## The pressure needed for a set minimum direct gap of WS2 (P6_3/mmc)

Runs with r2SCAN+rVV10 in VASP 6.6.1 are to find the pressure at which the minimum direct gap of WS2 (P6_3/mmc) is 1.95 eV, within 0.01 eV. The settings are limited to 0, 2, 4 and 6 GPa.

Beginning at 0 GPa: 1.91 eV. Value too low at the extreme setting of the first run. That leaves settings on one side only. Next: 2 GPa, giving 1.95 eV. This lies within tolerance. No further runs are needed.